Which of 9 crystals of space group C2/m that contain nitrogen has an effective electron mass of 0.30 mₑ, within 0.01 mₑ? We calculated the effective electron mass one candidate at a time with r2SCAN+rVV10 in the unnamed plane-wave code.

Earlier calculations give the band gap of each candidate, listed below.

```
candidate	band gap (eV)
Sc6GaN7	0.6
Ba2SiN2Cl2	3.1
Sc4GaN5	0.8
AlIn6N7	0.8
Sc4BN5	0.5
AlB3N4	3.1
Sc4InN5	1.1
Sr2SiN2Cl2	3.1
Sc6InN7	0.9
```

The choice is guided by earlier results for crystals of space group C2/m that contain nitrogen, in which a larger band gap mostly came with a larger effective electron mass. We started with Sr2SiN2Cl2, which gives 0.46 mₑ. The result exceeds the target, so the next choice was Sc4InN5, with its smaller band gap of 1.1 eV. It gives 0.42 mₑ. The value is above the target, and the next candidate therefore has a smaller band gap. For Sc4BN5, with 0.5 eV, the result is 0.31 mₑ. This lies within the tolerance around the target of 0.30 mₑ, so this crystal is the one sought, found after three runs.